Tuning the change in volume per atom of LaP (rock salt) by pressure

This entry tracks a search for the pressure that brings the change in volume per atom of LaP (rock salt) to -2.14 %, within 0.30 %, using LDA calculations in CP2K 2026.2. Bear in mind that we can only look at 2, 4, 6 and 8 GPa, since those are the settings for which runs can be done here.

A first calculation at 4 GPa yields -4.32 %. The value is below the target. With only one point the direction is not yet known, so we tried 8 GPa next and got -7.89 %. A straight-line estimate through the last two runs lands at about 1.6 GPa. Since 2 GPa is the nearest available setting, that was run next, giving -2.27 %. The search is finished: the result lies within the tolerance, reached in three runs.